In this part we want to find the biaxial strain in the (0001) plane at which the mean nearest-neighbour distance of In2S3 (R-3m) reaches 2.5894 Å, within 0.0010 Å. To answer this we ran calculations with PET-OMat-S+D3(BJ) in UPET 0.3.1. Only the settings -1.5, -0.75, 0, +0.75 and +1.5 % were possible for the runs.

The first run, at 0 %, gives 2.5825 Å. So far the value is too low. We know that stretching a crystal usually moves its atoms apart, so the next step was +1.5 %, which gave 2.5968 Å.

The linear estimate from the last two runs is about +0.72 %. We used +0.75 %, the nearest available setting, which gives 2.5895 Å. That lies within the tolerance of the target, so no more runs are needed.

Here are all of the runs from this section, listed in the order they were carried out.

```
strain (%)	mean nearest-neighbour distance (Å)
0	2.5825
1.5	2.5968
0.75	2.5895
```